The aim is to find the share of Cu replaced by Ru at which the volume per atom of Cu (fcc) reaches 13.43 Å³, within 0.10 Å³. Calculations with PET-OMat-S in UPET are used. Results can be obtained for 0, 25, 50, 75 and 100 %, but not for intermediate or other settings.

The run at 100 % comes first and gives 13.82 Å³. With the value of the first run too high at the extreme setting, the search can proceed in one direction only. It continues with 75 %, giving 13.49 Å³. The result meets the target of 13.43 Å³ within tolerance, so the search stops here, after two runs.